### Determination of the biaxial strain in the (001) plane that gives GaB2N3 (Imm2) the required density

The question addressed here is which biaxial strain in the (001) plane gives GaB2N3 (Imm2) a density of 4.954 g/cm³, with a tolerance of 0.010 g/cm³. The answer is obtained from PBEsol calculations in VASP. Calculations are available only at the following settings: -1.6, -0.8, 0, +0.8 and +1.6 %.

At 0 %, the starting point, the calculation returns 4.984 g/cm³.

With the value too high, the relation that stretching a crystal usually lowers its density determines the side on which to continue. The run at +0.8 % returns 4.932 g/cm³.

The target of 4.954 g/cm³ lies between the results for 0 % and +0.8 %, which are neighbouring settings, but neither result is within the tolerance. The closer of the two is +0.8 %, with 4.932 g/cm³. Linear interpolation between the two results places the target at about +0.46 %.